From 12 crystals of four elements, a crystal is to be identified whose elastic constant C44 is 35.19 GPa, within 4.00 GPa. The elastic constant C44 is obtained one candidate at a time from r2SCAN calculations in the unnamed plane-wave code. The values of volume per atom from earlier calculations are collected in the following table.

| candidate | structure | volume per atom (Å³) |
|---|---|---|
| Ca2MgTeO6 | Fm-3m | 11.8 |
| TiVMoC2 | R3m | 11.1 |
| Li2CdSiS4 | I-4 | 20.8 |
| ZrVWC2 | R3m | 12.2 |
| Al2InBiAs2 | P3m1 | 27.5 |
| Al2GaBiAs2 | P3m1 | 25.8 |
| BaLaTi2O6 | Fm-3m | 12.4 |
| AlGaIn2O6 | P-6m2 | 11.2 |
| Sc2AlInO6 | R3 | 11.1 |
| Al4Co2RhRu | I4/mmm | 12.3 |
| KLaHfO4 | P4/nmm | 15.7 |
| HfTi2TaN4 | I-4m2 | 10.4 |

Among crystals of four elements, the elastic constant C44 has in earlier results mostly fallen as the volume per atom rises, and the search is guided accordingly. For Al2InBiAs2, the first candidate, the calculation gives 21.86 GPa. To raise the result, the search moves to a smaller volume per atom: Al2GaBiAs2, with 25.8 Å³, gives 31.32 GPa. The search is thus complete: this crystal meets the requirement within the tolerance.